Matching a wanted ionisation energy within films that contain oxygen

The question is which of 8 films that contain oxygen has an ionisation energy of 7.84 eV, within 0.08 eV. I calculated the ionisation energy one candidate at a time with vdW-DF2 in SIESTA 5.4.2. The crystal structures come from a prior PBEsol relaxation. From earlier calculations I already had the band gap of each candidate:

| candidate | crystal structure | film | band gap (eV) |
|---|---|---|---|
| MgGeO3(001) | C2/c | 5.1 Å | 2.7 |
| ZnCd2HgO4(11-20) | P3m1 | 8.7 Å | 0.6 |
| MgSiO3(100) | – | 10 Å, Si at the surface | 3.2 |
| CaCdS2O8(010) | Amm2 | 6.9 Å | 3.8 |
| Pb2O3(010) | Cmcm | 11.1 Å | 1.2 |
| LuVO4(001) | I4_1/a | 5.5 Å | 3.0 |
| Sc2O3(0001) | R-3c | 7.1 Å | 4.8 |
| In2O3(001) | C2/m | 19.8 Å | 0.7 |

I chose the next candidate using a trend from earlier results: for films that contain oxygen, a larger band gap mostly means a higher ionisation energy.

1. First I calculated LuVO4(001) and got 7.66 eV.
2. That is too low. The next candidate has a larger band gap. It is MgSiO3(100), at 3.2 eV, and it gives 6.78 eV.
3. That result for MgSiO3(100) goes against the trend, so the band gap alone doesn't decide it. I continued from this point. To bring the value up, Sc2O3(0001) is chosen for its larger band gap (4.8 eV). Result: 8.64 eV.
4. Linearly, the last two results point to a band gap of about 4.1 eV. The nearest remaining crystal is CaCdS2O8(010) with 3.8 eV. It comes out at 7.83 eV.

So this crystal is the answer, after four runs.